It was to be determined which of 13 crystals that contain selenium has a band gap of 0.609 eV within 0.080 eV. Candidates were calculated one after the other using GPAW at the HSE06@PBE level. Structural relaxation had been performed with PBE before the calculations reported here.

The mean atomic mass, already known for each candidate, is listed in the following table.

| candidate | structure | mean atomic mass (u) |
|---|---|---|
| Tl3AsSe3 | R3m | 132.14 |
| Mg2Zn4SeS5 | P3m1 | 45.78 |
| ZnCd3Te3Se | R3m | 108.05 |
| Cd12TeSe9S2 | Cm | 93.81 |
| Pt2Sn2SeS7 | Cm | 77.58 |
| Mg4Zn4TeSe7 | Pm | 64.95 |
| WSe3 | P4/ncc | 105.19 |
| Li3PSe2S2 | P-42_1m | 34.23 |
| Mg3Se2S | I-4m2 | 43.82 |
| Mg2Cd2TeSe3 | P3m1 | 79.74 |
| Mg3TeSeS | P3m1 | 51.92 |
| TlBiSe2 | R-3m | 142.83 |
| Cd5Te2Se2S | Cm | 100.73 |

Among crystals that contain selenium, a higher mean atomic mass has mostly been found together with a smaller band gap in earlier results. The choice of the next candidate is guided by this.

1. A first calculation for Mg3Se2S gave 3.611 eV.
2. A result above the target was obtained, so TlBiSe2 was selected, having a higher mean atomic mass of 142.83 u. The calculation gave 0.561 eV.

The target of 0.609 eV is thus met within the tolerance, and the search is concluded after two runs.